Which of 12 point defects in crystals that contain nitrogen has a substitution energy of 6.81 eV, within 0.20 eV? Candidates are calculated one after another with LDA in the unnamed plane-wave code.

Earlier calculations give the change in volume per atom of each candidate, as listed below.

```
candidate   crystal structure                                                              defect  change in volume (%)
InN                  wurtzite                                          Si-doped, cell of 36 atoms                 -2.39
Hf3TaNb2N6               P3m1                                           V-doped, cell of 48 atoms                 -1.06
Nb2CN                    R-3m                                          Bi-doped, cell of 28 atoms                  3.28
Sc2InN3                 P-3m1  Mg-doped, +3% biaxial strain in the (0001) plane, cell of 24 atoms                 -0.83
YIn3N4                  Pm-3m                                           C-doped, cell of 32 atoms                  0.55
Ta2NbN3                   R32                                          Hf-doped, cell of 24 atoms                  0.64
ZrHf2Ti2N5                R3m                                          Ta-doped, cell of 40 atoms                 -0.66
Ta2W2CN3                 Cmm2                                          Nb-doped, cell of 32 atoms                  0.38
Al2Ga4PN5                P3m1                                          Zn-doped, cell of 48 atoms                  0.03
Ga4PN3                  P-43m                                           C-doped, cell of 32 atoms                  0.39
Ga2InN3                  P3m1                                          Mg-doped, cell of 36 atoms                 -1.31
Ti6C5N                   C2/m                                           S-doped, cell of 36 atoms                  2.59
```

Within point defects in crystals that contain nitrogen, earlier results link a larger change in volume per atom to a higher substitution energy in most cases, which guides the choice of candidates.

1. For Mg-doped Sc2InN3, the first candidate, the calculation gives -1.11 eV.
2. Since the result falls short of the target, Bi-doped Nb2CN follows, its change in volume per atom being larger at 3.28 %. The result is 6.81 eV.

This crystal matches the target of 6.81 eV and is the one that was looked for. The search ends after two runs.